# Searching among crystals of space group C2/m for a target transverse speed of sound

We search 14 crystals of space group C2/m for one with a transverse speed of sound of 3.888 km/s to within 0.090 km/s. Candidates are calculated one after another using MACE-MPA-0 in MACE 0.3.16.

The mean nearest-neighbour distance of each candidate is known from earlier calculations and is listed in the following table.

| candidate | mean nearest-neighbour distance (Å) |
|---|---|
| SiGe2SnO8 | 1.859 |
| GeSnBi4Te8 | 3.043 |
| MnFeNi4Pt2 | 2.612 |
| Zr2Si3GeN8 | 1.888 |
| Mg6Si2SO | 2.333 |
| MnFeNi2 | 2.512 |
| CoRu | 2.537 |
| Y2Si2O7 | 1.758 |
| Ba2TaBiO6 | 2.198 |
| Fe4NiPd2Pt | 2.636 |
| Fe3Ni2Pt | 2.543 |
| ZrHfTi2N4 | 2.176 |
| RuSnPb2O6 | 2.138 |
| TiTaAl2 | 2.795 |

The choice of the next candidate follows a tendency seen in earlier results for crystals of space group C2/m, where a larger mean nearest-neighbour distance mostly goes with a lower transverse speed of sound.

The first candidate is RuSnPb2O6, with a transverse speed of sound of 2.336 km/s. This is too low, so a crystal with a smaller mean nearest-neighbour distance comes next: Y2Si2O7, whose mean nearest-neighbour distance is 1.758 Å. It gives 3.853 km/s. No further crystals need to be examined, since this one meets the target within the tolerance.